Which of 12 sheets that contain germanium has a band gap of 0.572 eV, within 0.100 eV? To find out, the band gap is calculated for one candidate at a time with r2SCAN in VASP 6.6.1. Each candidate's mean nearest-neighbour distance is available from earlier calculations, and the table that follows sets these values side by side.

| candidate | mean nearest-neighbour distance (Å) |
|---|---|
| Sc2GeTe2Se2 | 2.74 |
| V3GaIn2Ge3C3 | 2.28 |
| Si2GeP3 | 2.27 |
| Ge3Sb2O9 | 1.77 |
| GeSn2Te6 | 2.88 |
| GeTeSe | 2.66 |
| Ge6Pb2Se5S3 | 2.52 |
| HfGeO3 | 2.01 |
| GeSn3TeSe2S | 2.64 |
| GeSnSe4 | 2.60 |
| ScGaGeTe4 | 2.84 |
| GaGe2SbS5 | 2.59 |

Among sheets that contain germanium, a larger mean nearest-neighbour distance has mostly gone together with a smaller band gap in earlier results, and the search uses this to decide which candidate to try.

Our first calculation is for Si2GeP3, and it returns a band gap of 2.037 eV.

Because the last value is too high, the next candidate should have a larger mean nearest-neighbour distance. GeSnSe4, at 2.60 Å, is chosen and yields 0.510 eV.

With that, the search is over, since this crystal matches the target within the tolerance after two runs.